**Tuning the strain along [0001] under uniaxial stress to reach a chosen uniaxial stress for Cd4TeSe3 (P3m1)**

We wanted to find the strain along [0001] under uniaxial stress at which the uniaxial stress of Cd4TeSe3 (P3m1) came to -1.7 GPa, within 0.2 GPa, and answered this with r2SCAN calculations in the unnamed plane-wave code. The available settings were -3, -1.5, +1.5 and +3 %, and no calculations were made between or beyond them.

The search started with a run at +1.5 %, which gave 0.9 GPa.

At this stage the value was too high. It is known that more stretching needs more tensile stress. The search therefore continued with -3 %, and the result was -1.6 GPa.

With the result inside the tolerance around the target of -1.7 GPa, the search finished after two runs.